This search asks which of 9 crystals with the Heusler structure reaches a Debye temperature of 519 K, within 8 K. The Debye temperature is computed for a single candidate at each step, with PBEsol in the unnamed plane-wave code.

Here are the candidates together with their known mean atomic mass.

```
candidate  mean atomic mass (u)
PtWGe2                   131.05
Al2NiRu                   53.43
VMn2Sn                    69.88
TiTaW2                   149.12
LiIr2Si                  104.87
AlGaRu2                   74.71
AlFe2Sn                   64.35
Li2TiAl                   22.18
MnGaCo2                   60.63
```

We let earlier results for crystals with the Heusler structure guide the choice. In those, the ones with a higher mean atomic mass mostly have a lower Debye temperature. The first candidate is MnGaCo2, with a Debye temperature of 485 K. Since the result is below the target, we pick a crystal with a lower mean atomic mass, namely Al2NiRu (53.43 u). It gives 518 K. With this result within the tolerance, we have found our crystal after two runs in total.